For AlGaInP3 (Imm2) we search for the biaxial strain in the (001) plane that gives a band gap of 1.264 eV within 0.010 eV. Each run is a PBE calculation in Quantum ESPRESSO. Runs are possible only at -2, -1, 0, +1 and +2 %.

Starting point: 0 %, which gives 1.343 eV. Above target. To learn which way the value moves, we run at +1 % as well and obtain 1.294 eV. Fitting a straight line to the last two runs gives an estimate of about +1.6 %. We take +2 %, as close as we can get, and obtain 1.241 eV. We stop here with no setting that works. The results for +1 % and +2 % lie on either side of 1.264 eV, and these two settings are next to each other, so there is nothing in between to try. Neither is within the tolerance. The closest is +2 %, giving 1.241 eV, and a straight line between the two results crosses the target at about +1.6 %.